For Ca4CI4 (I4/mmm) I wanted the pressure at which the lattice parameter a reaches 5.3319 Å, within 0.0100 Å. I searched for it with PBE calculations in SIESTA. Runs can be done at 0, 1.5, 3 and 4.5 GPa and at no other setting.

The search began at 0 GPa, with a result of 5.4480 Å. The current value is too high. Pressure usually shortens the lattice parameters, so I chose 3 GPa as the next setting. It gave 5.3060 Å.

The runs at 0 GPa and 3 GPa bracket the target. I tried 1.5 GPa, in between, and got 5.3707 Å. This search ended without a match. 1.5 GPa and 3 GPa are next to each other among the available settings, and their results enclose 5.3319 Å, yet both fall outside the tolerance. I record 3 GPa as the closest, with 5.3060 Å. Interpolating linearly between them puts the target at about 2.4 GPa.